**Strain along [11-20] under uniaxial stress and the volume per atom of GeTe (R3m)**

The question addressed here is at which strain along [11-20] under uniaxial stress the volume per atom of GeTe (R3m) comes to 26.187 Å³ within 0.008 Å³. Calculations with LDA in CP2K provide the answer. Calculations are available only at the settings 0, +0.5, +1 and +1.5 %.

Starting at 0 %, the calculation returns 26.035 Å³. The value obtained so far is too low. Since stretching a crystal usually gives it more volume, the next run uses +0.5 %, which gives 26.088 Å³. The last two runs, joined by a straight line, point to roughly +1.43 %. At +1.5 %, the closest setting that can be used, the result is 26.192 Å³. With the result inside the tolerance, the search is complete after three runs.